The task is to find which of 10 crystals of space group Cm has a minimum direct gap of 1.59 eV, within 0.06 eV. The minimum direct gap is calculated for one candidate at a time, with r2SCAN+rVV10 in VASP.

The table below lists the known mean atomic mass of each candidate.

\begin{tabular}{lr}
\hline
candidate & mean atomic mass (u) \\
\hline
Bi3SbTe5Se & 146.57 \\
Ge3Sn5O8 & 58.71 \\
BaSn3O4 & 69.68 \\
Au3AsSeS2 & 115.56 \\
Sb4Te2Se3S & 101.12 \\
Ge7SnSe8 & 78.68 \\
Y3Sc2In3N8 & 50.82 \\
SiGe7 & 67.06 \\
Mo4Te4Se3S & 96.93 \\
Al3PSeS2 & 36.43 \\
\hline
\end{tabular}

For crystals of space group Cm, earlier results link mean atomic mass and minimum direct gap. A higher value of one mostly comes with a lower value of the other. The choice of candidates follows this. The first candidate is SiGe7. Its minimum direct gap comes out as 0.22 eV. This result is too low. A crystal with a lower mean atomic mass is therefore next. This is Al3PSeS2, with a mean atomic mass of 36.43 u. It gives 2.15 eV. A straight line through the last two results puts the target at a mean atomic mass of about 45.32 u. Among the remaining candidates, Y3Sc2In3N8 comes nearest, at 50.82 u. It gives 1.62 eV. This value is close enough to the target. No further crystal is checked.